Picking a crystal by its band gap from crystals that contain caesium

Among 13 crystals that contain caesium, we want one whose band gap comes to 5.01 eV, within 0.20 eV. The calculations use PBEsol in SIESTA 5.4.2, one candidate at a time. Keep in mind that the structures were first relaxed with PBE, and only then were the values calculated with another method.

Before we start, the table shows the known mean atomic mass of every candidate.

| candidate | structure | mean atomic mass (u) |
|---|---|---|
| Cs2NaLiSiO4 | P1 | 43 |
| Cs4PbCl6 | R-3c | 87 |
| Cs2Na2SiO4 | P-1 | 45 |
| Cs2MnPtI6 | P-3m1 | 128 |
| Cs4Sb3As3 | Cm | 112 |
| CsKPtBr3Cl3 | R3m | 79 |
| CsNaAu2 | P4/mmm | 137 |
| CsRbP2H4O8 | Pm | 26 |
| Cs2MnS2 | Ibam | 77 |
| Cs2BaSi4 | Ima2 | 74 |
| Cs5KZnSe4 | Cc | 99 |
| Cs2TlBiBr6 | Fm-3m | 116 |
| Cs2MnAuCl6 | P-3m1 | 73 |

To choose well, we use what earlier results show for crystals that contain caesium, namely that a higher mean atomic mass mostly comes with a smaller band gap.

1. First we calculate CsNaAu2 and get a band gap of 0.00 eV.
2. Too low. So we look for a lower mean atomic mass and choose Cs2NaLiSiO4, at 43 u. Its result is 3.16 eV.
3. That is too low, so next we try a crystal with a lower mean atomic mass: CsRbP2H4O8, whose mean atomic mass is 26 u. It gives 4.93 eV.

This crystal matches the target of 5.01 eV, so we are done after three runs.